**Dependence of the band gap of Mg4ZnCdO6 (Pm) on biaxial strain in the (001) plane**

To locate the biaxial strain in the (001) plane that brings the band gap of Mg4ZnCdO6 (Pm) to 2.506 eV (tolerance 0.006 eV), we carried out a series of PBE calculations with SIESTA. All structures used here were relaxed beforehand with r2SCAN. Calculations are available only at the following settings: -1, -0.5, 0, +0.5 and +1 %.

We began at 0 %, which yields 2.519 eV.

This lies above the target. A second run at -1 %, needed to determine the direction of change, yields 2.575 eV.

Since the last step increased the deviation, we turned to the other side, at +0.5 %, which gives 2.487 eV.

Although the target of 2.506 eV is bracketed by the results at the adjacent settings 0 % and +0.5 %, neither result lies within the tolerance. Of the two, 0 % comes closest, giving 2.519 eV. Interpolating linearly between them places the target near +0.20 %.

The calculations described above are listed in the following table in the order in which they were performed.

| strain (%) | band gap (eV) |
|---|---|
| 0 | 2.519 |
| -1 | 2.575 |
| 0.5 | 2.487 |